The task is to find the pressure that brings the lattice parameter a of Cu3SbP (P-6m2) to 3.7798 Å within 0.0100 Å. To this end, calculations were performed with PBEsol in SIESTA. The available settings are limited to 0, 5, 10 and 15 GPa, and calculations at intermediate values are not possible.

The initial run was made at 10 GPa and produced 3.8333 Å. The value obtained so far is too high. Since pressure usually shortens the lattice parameters, the next run was made at 15 GPa, which gives 3.7739 Å. The tolerance is met, and the search is accordingly closed. An interpolation between the runs indicates that a value of exactly 3.7798 Å corresponds to roughly 14.50 GPa.